The task is to find, among 12 crystals of space group P-6m2, a crystal whose mean nearest-neighbour distance is 2.91 Å, within 0.04 Å. Each candidate is calculated in turn with MS2 as implemented in GPAW. The following table gives the mean atomic mass, which is known for all candidates.

| candidate | mean atomic mass (u) |
|---|---|
| KSrCO3F | 29 |
| BaLiP | 58 |
| BaCuAs | 92 |
| Li3BrCl2 | 29 |
| BaAuAs | 136 |
| NaSrCO3F | 27 |
| BaLiAs | 73 |
| RbSrCO3F | 36 |
| MnRh3B2C2 | 51 |
| LaBe2N2Cl | 37 |
| TaVC2 | 64 |
| LuBe2N2Cl | 43 |

Among crystals of space group P-6m2, a higher mean atomic mass has mostly gone together with a larger mean nearest-neighbour distance in earlier results, and the choice of candidates is guided by this. The search begins with NaSrCO3F. Its mean nearest-neighbour distance is 1.81 Å. The result lies below the target. Moving to a higher mean atomic mass, we calculate BaCuAs (mean atomic mass 92 u) and find 2.78 Å. Because this is too low, the search moves to BaAuAs, a crystal with a higher mean atomic mass of 136 u. Its result is 2.90 Å. With this result, the crystal sought has been found, after three runs in total.